## Finding the strain along [001] under uniaxial stress at which PdPtSiGe (Pmn2_1) reaches a target density

In this protocol the strain along [001] under uniaxial stress is varied until the density of PdPtSiGe (Pmn2_1), calculated with PBE in VASP, matches 10.403 g/cm³ within 0.005 g/cm³. The setup permits computations at -1, 0, +1 and +2 %, and no further settings are included in the series.

The search opens with a run at 0 %, which gives 10.468 g/cm³. As the current result is too high and stretching a crystal usually lowers its density, the search continues on the side this indicates, with +1 %. That run gives 10.437 g/cm³. A straight line through the last two runs reaches the target at about +2.1 %. The nearest available setting is +2 %, and there the calculation gives 10.406 g/cm³. The result therefore agrees with the target of 10.403 g/cm³ within the tolerance, and no further runs are needed.